This entry records a search among 11 crystals that contain silicon for one with a mean nearest-neighbour distance of 1.7383 Å, within 0.0300 Å. Candidates are calculated one after another with r2SCAN, using VASP.

The mean atomic mass of each candidate is already known and is listed below.

| candidate | structure | mean atomic mass (u) |
|---|---|---|
| Si10GeSn | Pm | 39.35 |
| YRu3Si2 | P6/mmm | 74.71 |
| Ni3SiSn3 | Cm | 80.04 |
| Hf2SiGeO8 | P2/c | 48.81 |
| Hf2SiSnO8 | I-4m2 | 52.65 |
| ZrCo2Si2 | I4/mmm | 53.05 |
| W3Si4Ge2 | Cm | 89.90 |
| ZrTiSi2Ge2 | P2 | 56.75 |
| HfSi2GeO8 | C222 | 36.27 |
| Ni3Ru2Si10 | Immm | 43.94 |
| LuScSi2O7 | C2 | 35.28 |

Candidates are picked using a trend seen in earlier results for crystals that contain silicon, where a higher mean atomic mass mostly goes with a larger mean nearest-neighbour distance.

First, ZrCo2Si2 is calculated: 2.3568 Å. Too high, so LuScSi2O7 is chosen next for its lower mean atomic mass of 35.28 u. Its result is 1.7233 Å. This is the crystal that matches 1.7383 Å, so the search finishes here.